The task is to find a crystal with an effective electron mass of 0.365 mₑ among 10 crystals of three elements. A result within 0.030 mₑ counts. We run r2SCAN in VASP, one candidate at a time.

Each candidate's minimum direct gap is known from earlier calculations. The table lists them.

| candidate | structure | minimum direct gap (eV) |
|---|---|---|
| Si3CO8 | C2/m | 3.50 |
| Zn4HgTe5 | I-4 | 1.26 |
| ZrHfO4 | Pmmn | 4.78 |
| SrCaSi | Pnma | 0.70 |
| B3P2N | P3m1 | 1.28 |
| Mg2AsBr | R3m | 0.52 |
| HfSiO4 | Pmma | 4.85 |
| Cd5Te4Se | I-4m2 | 1.04 |
| CaCo2Se4 | spinel | 1.07 |
| Al3B2P5 | R3m | 1.65 |

Among crystals of three elements, a larger minimum direct gap mostly goes with a larger effective electron mass. This guides our choice.

Candidate one is Cd5Te4Se, with a result of 0.089 mₑ.

To bring the value up, the next candidate has a larger minimum direct gap: Si3CO8 (3.50 eV). The result is 0.747 mₑ.

A linear estimate from the last two results points to a minimum direct gap near 2.07 eV. The closest remaining candidate is Al3B2P5, with 1.65 eV. Its result is 0.381 mₑ.

We have found the crystal we were looking for. The search is over.